Which of the sheets that contain chlorine has the wanted ionisation energy?

Using PBE in VASP 6.6.1, we calculate the ionisation energy of 12 sheets that contain chlorine one at a time until one comes to 6.603 eV, within 0.080 eV. The crystal structures had been relaxed with PBEsol before these calculations. From earlier calculations, the band gap of each candidate is already known, and the table below lists these values.

| candidate | band gap (eV) |
|---|---|
| CdGeCl6 | 2.7 |
| SrSbSe2Cl | 0.4 |
| CdGeBr4Cl2 | 1.9 |
| NaAgBi2Cl8 | 1.7 |
| NbAgCl6 | 1.3 |
| NaBiCl4 | 2.9 |
| AgBiCl4 | 1.7 |
| CrCl3 | 1.9 |
| CdGeBr2Cl4 | 2.3 |
| CrClO | 0.8 |
| AlClO | 6.0 |
| NaNbCl6 | 2.4 |

To choose the next candidate, we rely on a trend seen in earlier results for sheets that contain chlorine: a larger band gap mostly comes with a higher ionisation energy.

1. For the first candidate, CdGeBr2Cl4, the calculation gives 7.320 eV.
2. The result is above the target, so we pick a crystal with a smaller band gap. NbAgCl6, at 1.3 eV, gives 6.598 eV.

So this is the crystal in question, and no further candidates need to be checked.